Task: among 16 crystals that contain aluminium, identify one whose maximum zone-centre phonon frequency without LO shift is 198.2 cm⁻¹ to within 40.0 cm⁻¹. The maximum zone-centre phonon frequency without LO shift is obtained with PET-MAD-S 1.6 calculations in UPET 0.3.1, one crystal at a time. Earlier calculations give the mean nearest-neighbour distance of each candidate, listed below.

```
candidate    structure  mean nearest-neighbour distance (Å)
Zn2Al3InSe8         C2                                 2.43
AlB6Sb3N4           Cm                                 1.82
AlAg6Bi           Pmm2                                 2.87
AlGaBSb3          P3m1                                 2.47
Al2In3Sb4P         R3m                                 2.67
Ba3Al2Pb2         Immm                                 3.11
AlGaAu6F12        R-3m                                 2.03
AlGa2InSb4         R3m                                 2.68
LiAlH4          I4_1/a                                 1.70
Y2ScAlN4          P2/m                                 2.26
CaAlInTe2S2         C2                                 2.46
AlIn4As3P2       I-4m2                                 2.54
Lu3AlC           Pm-3m                                 2.54
ScAlP2           P-4m2                                 2.44
Lu2ScAl9         P-3m1                                 2.91
AlTlAs2         P4/mmm                                 2.78
```

Earlier results suggest that, for crystals that contain aluminium, a larger mean nearest-neighbour distance usually comes with a lower maximum zone-centre phonon frequency without LO shift, so we choose accordingly.

The first candidate is AlGa2InSb4. Its maximum zone-centre phonon frequency without LO shift comes out at 316.9 cm⁻¹. Too high, so AlTlAs2 is tried next, with its larger mean nearest-neighbour distance of 2.78 Å. Result: 248.9 cm⁻¹. The linear estimate for the mean nearest-neighbour distance is about 2.85 Å. The nearest candidate left is AlAg6Bi (2.87 Å), giving 201.2 cm⁻¹. The result agrees with the target of 198.2 cm⁻¹ within the tolerance, so this is the crystal sought.